The question here is at which biaxial strain in the (001) plane the density of Al4SbAs3 (P-43m) reaches 3.888 g/cm³, within 0.006 g/cm³. I answered it with PBEsol calculations in the unnamed code. Results can be computed for -0.75, 0, +0.75 and +1.5 %, but not for any other setting.

A first run is made at 0 %. It gives 3.875 g/cm³. So far the result is too low. Since stretching a crystal usually lowers its density, the next setting should be −0.75 %. The run with −0.75 % gives 3.905 g/cm³. The settings −0.75 % and 0 % are neighbours. The target of 3.888 g/cm³ lies between their results. Neither result is within the tolerance. The closest one is 0 %, with 3.875 g/cm³. A straight line between the two results reaches the target at about −0.32 %.